For Ta2NbAsO10 (Pm), the goal is a volume per atom of 12.643 Å³ within 0.060 Å³, and PBE calculations in the unnamed code are used to find the pressure that achieves it. Only the settings 0, 5, 10, 15 and 20 GPa were available for the calculations, and any answer must be drawn from them.

At 0 GPa, the initial run gives 13.640 Å³. The value so far was too high. Because pressure lowers the volume per atom, the next run used 10 GPa, which gave 12.907 Å³. Drawing a straight line through the last two results places the target near 13.6 GPa. The run at 15 GPa, the nearest possible setting, gives 12.625 Å³. The result falls within the tolerance, which ends the search after three runs.